### Selecting by maximum zone-centre phonon frequency without LO shift among crystals of space group P3m1

In this section I look among 10 crystals of space group P3m1 for one whose maximum zone-centre phonon frequency without LO shift is 260 cm⁻¹, to within 3 cm⁻¹. Each candidate was calculated in turn with EAM, using LAMMPS 22 Jul 2025. For each candidate I already have the mean nearest-neighbour distance from previous calculations, which the following table lists.

| candidate | mean nearest-neighbour distance (Å) |
|---|---|
| Fe2Co5Pd3 | 2.534 |
| NiAg | 2.601 |
| Ta2Cu3Ag | 2.672 |
| CoNiPt | 2.517 |
| Fe2Co5Ni3 | 2.503 |
| CoNi2Pd | 2.516 |
| Al3Cu4Ag3 | 2.690 |
| Al2Cu2Au3Pd2 | 2.644 |
| Ni3CuAg2 | 2.594 |
| Fe2Co5Pt3 | 2.525 |

In earlier results for crystals of space group P3m1, the mean nearest-neighbour distance and the maximum zone-centre phonon frequency without LO shift have mostly moved in opposite directions, a larger mean nearest-neighbour distance going with a lower maximum zone-centre phonon frequency without LO shift. I follow this trend in picking the next candidate.

The first candidate is Fe2Co5Ni3, with a maximum zone-centre phonon frequency without LO shift of 310 cm⁻¹.

Too high. The next choice is therefore Al2Cu2Au3Pd2, with a larger mean nearest-neighbour distance of 2.644 Å. Its result is 237 cm⁻¹.

From the last two results, a linear estimate gives a mean nearest-neighbour distance of about 2.600 Å for the target. The candidate left with the closest mean nearest-neighbour distance is NiAg (2.601 Å), and it gives 258 cm⁻¹.

The search is over: this is the crystal that meets the target of 260 cm⁻¹.